We seek the share of Pb replaced by Sn at which CdPb3Te3Se (Pmmm) attains a density of 6.855 g/cm³, within 0.070 g/cm³, using PBEsol calculations in SIESTA. Calculations are, however, available only at 0, 16.7, 66.7, 83.3 and 100 %, so the answer must be drawn from these settings alone.

We begin at 66.7 %, which gives 7.095 g/cm³.
The value exceeds the target. Since one run alone does not reveal the direction of change, a further calculation is performed at 0 %, yielding 8.034 g/cm³.
A straight line through the last two runs reaches the target at about 84 %. The nearest available setting is 83.3 %, which gives 6.847 g/cm³.
With the target met to within the tolerance, nothing further is required.